This section looks for an effective electron mass of 0.642 mₑ, within 0.010 mₑ, among 8 crystals that contain germanium. We compute the effective electron mass of each candidate separately, with PBE in ABINIT. The table below gives the minimum direct gap of every candidate. These values come from earlier calculations.

```
candidate                  minimum direct gap (eV)
MgGeO3 (R-3)                                 3.799
Ge2SnO6 (C222)                               2.434
Sc2SiGeO7 (Cm)                               4.543
Hf2GeO6 (C222)                               4.515
ZrTiGe2O6 (P4mm)                             2.869
Cd2GeSnO6 (R3)                               0.591
TiGeO3 (cubic perovskite)                    2.159
HfNiGe (half-Heusler)                        1.245
```

The choice follows a trend seen in earlier results for crystals that contain germanium. Those with a larger minimum direct gap mostly have a larger effective electron mass.

1. First comes ZrTiGe2O6. Its result is 0.450 mₑ.
2. Too low. The next candidate should have a larger minimum direct gap. MgGeO3, at 3.799 eV, gives 0.332 mₑ.
3. For MgGeO3, the value moved away from the target, contrary to the rule of thumb. The minimum direct gap alone does not decide the result. We continue. Since the result is too low, Hf2GeO6 comes next. Its minimum direct gap of 4.515 eV is larger. The calculation gives 0.644 mₑ.

This is the crystal that was sought.